The density of Al2CoRu (P4/mmm) is to be brought to 6.945 g/cm³ (tolerance 0.005 g/cm³) by varying the strain along [110] under uniaxial stress. Each run uses PET-OMat-S in UPET. Settings that can be run are limited to -1, 0, +1 and +2 %.

The first calculation, at -1 %, yields 7.034 g/cm³.

With the value too high, +1 % is taken next, since stretching a crystal usually lowers its density. Obtained: 6.972 g/cm³.

The last two runs, joined by a straight line, put the target near +1.9 %. At +2 %, the nearest setting, the result is 6.943 g/cm³.

That meets the target 6.945 g/cm³ within tolerance. Search stopped after three runs.